Screening of crystals that contain selenium for a given bulk modulus

This report covers a search among 10 crystals that contain selenium for a bulk modulus of 130.2 GPa within 1.0 GPa. Each candidate is calculated separately with MACE-MPA-0+D3(BJ) in MACE. Starting point: volume per atom per candidate, from earlier calculations.

| candidate | structure | volume per atom (Å³) |
|---|---|---|
| BiSb3Se6 | Cm | 26.7 |
| Bi3SbSe6 | R-3m | 27.8 |
| In4TeSe2S | R3m | 30.4 |
| Mo4Te2SeS5 | Cm | 20.0 |
| Ga2Se5 | C2/m | 25.2 |
| As2Te2Se | R-3m | 26.4 |
| NbAu3Se4 | P-43m | 25.9 |
| ZrSiSe | P4/nmm | 17.8 |
| Mg2CdSeS2 | Cmc2_1 | 24.5 |
| Na4TiZn2SnSe6S2 | Cm | 24.1 |

Earlier results for crystals that contain selenium show that those with a larger volume per atom mostly have a lower bulk modulus. This guides the choice of candidates.

Ga2Se5 is calculated first and gives 21.9 GPa. Too low. Moving to a smaller volume per atom, Mo4Te2SeS5 (20.0 Å³) is calculated and yields 55.7 GPa. The result is too low. ZrSiSe, with a smaller volume per atom (17.8 Å³), follows and gives 129.8 GPa. The search ends here with this crystal. Total: three runs.